Among 8 crystals of space group P2_1/m that contain sulfur, a crystal with a minimum direct gap of 1.4 eV (tolerance 0.1 eV) is sought. Each candidate is calculated separately with HSE06 in VASP 6.6.1. The geometries are those obtained from an earlier relaxation with PBE+D3(BJ). Each candidate is listed with its mean atomic mass, which does not need to be calculated.

| candidate | mean atomic mass (u) |
|---|---|
| HfSeS | 96.51 |
| ZrS3 | 46.85 |
| Mo2TeS3 | 69.28 |
| W2SeS3 | 90.47 |
| Mo2SeS3 | 61.18 |
| Sb2TeSeS | 96.43 |
| HfS3 | 68.67 |
| SnSeS | 76.58 |

Selection rule, valid for crystals of space group P2_1/m that contain sulfur: a higher mean atomic mass mostly indicates a smaller minimum direct gap, according to earlier results. The first candidate is ZrS3. Its minimum direct gap is 2.0 eV. The value is too high. HfS3, with its higher mean atomic mass of 68.67 u, is calculated next and yields 2.0 eV. Above target. Selecting a higher mean atomic mass: Sb2TeSeS, mean atomic mass 96.43 u, result 0.4 eV. Linear estimate: target at mean atomic mass ≈ 79.08 u. Nearest remaining candidate: SnSeS, mean atomic mass 76.58 u. Result: 1.5 eV. The result agrees with the target of 1.4 eV within the tolerance. This crystal is therefore the one sought, found after four runs.